A search among films with (10-10) faces for a given surface energy

The search covers 14 films with (10-10) faces, with a surface energy of 2.91 J/m², within 0.10 J/m², as the aim. One candidate at a time is calculated with LDA in VASP. Earlier calculations give the mean nearest-neighbour distance of each candidate, as listed in the table below.

```
candidate        crystal structure    film  mean nearest-neighbour distance (Å)
K2BrCl(10-10)                 R-3m   3.8 Å                               2.8897
YSc2N3(10-10)                P-3m1   8.4 Å                               2.0798
InNi(10-10)                 P6/mmm  14.8 Å                               2.5268
CuSn(10-10)              NiAs type   3.5 Å                               2.5074
W2Mo(10-10)                  P-3m1   7.7 Å                               2.5640
MgTe(10-10)               wurtzite   4.0 Å                               2.6953
Zr2HfN3(10-10)               P-3m1  11.0 Å                               2.1527
LiAuSn2(10-10)               P-3m1   7.4 Å                               2.6673
CoAgSb2(10-10)               P-3m1  10.4 Å                               2.5375
PtIr(10-10)                   R-3m   6.3 Å                               2.6113
Pd3Ir(10-10)                 P-3m1   7.0 Å                               2.6278
MgSn2Br6(10-10)              P-31m   6.1 Å                               2.6664
InSb(10-10)               wurtzite  11.8 Å                               2.7718
ScAlN2(10-10)                 R-3m   3.5 Å                               1.9351
```

For films with (10-10) faces, earlier results show that a larger mean nearest-neighbour distance mostly goes with a lower surface energy, and this guides the choice.

The search starts with YSc2N3(10-10), which gives 3.36 J/m².

Too high. Moving to a larger mean nearest-neighbour distance, the next candidate is Zr2HfN3(10-10) (2.1527 Å), which gives 3.05 J/m².

Since the result lies above the target, the next candidate should have a larger mean nearest-neighbour distance. The choice is CuSn(10-10) (2.5074 Å), giving 0.90 J/m².

After three runs, the search closes without a match. The guiding rule and the data gathered point to a mean nearest-neighbour distance between 2.1527 Å and 2.5074 Å, but none of the remaining candidates lies there. The nearest value obtained was that of Zr2HfN3(10-10), at 3.05 J/m².